**Finding the biaxial strain in the (110) plane that gives ZrW2 (cubic Laves) a wanted density**

For ZrW2 (cubic Laves) I look for the biaxial strain in the (110) plane that brings the density to 13.88 g/cm³ within 0.02 g/cm³. The runs are EAM calculations done in LAMMPS. Only the settings -1, -0.5, 0, +0.5 and +1 % are open to calculation.

At 0 % the result is 13.72 g/cm³. I next try -0.5 %, because the current value is too low and stretching a crystal usually lowers its density. The run gives 13.80 g/cm³. The linear estimate through the last two points is -1.00 %. Taking the nearest available setting, -1 %, I obtain 13.88 g/cm³. With this value inside the tolerance, the search is complete after three runs.